# Biaxial strain in the (001) plane as a handle on the density of BaTiO3 (cubic perovskite)

For BaTiO3 (cubic perovskite), we want the biaxial strain in the (001) plane that gives a density of 5.954 g/cm³ within 0.010 g/cm³. Calculations with PBEsol+U in VASP settle this. We can run the calculations at 0, +1, +2 and +3 %, and at no other settings.

At 0 %, the first result is 6.038 g/cm³. So far the result is too high, and stretching a crystal usually lowers its density. That points to +2 % as the next setting. It gives 5.879 g/cm³. A straight line through the last two runs reaches the target at about +1.1 %. The nearest available setting is +1 %, which gives 5.958 g/cm³. This result is close enough to 5.954 g/cm³, so we stop here.